For AlHgO2 (R-3m), the mean nearest-neighbour distance is to be brought to 2.127 Å, within 0.002 Å, by choosing the pressure. Calculations with PBEsol in VASP at different settings settle the question. Calculations are available only at 0, 2, 4 and 8 GPa, so the answer has to be chosen from among these settings.

Starting at 2 GPa, the result is 2.133 Å. We know that pressure usually brings the atoms closer together. With the value so far too high, this tells us to continue with 4 GPa, and that run yields 2.124 Å. The search therefore stops without success. The results for 2 GPa and 4 GPa, two neighbouring settings, enclose 2.127 Å, but neither is within the tolerance. We report 4 GPa as the closest, with 2.124 Å, and note that a straight line between the two results reaches the target at about 3.3 GPa.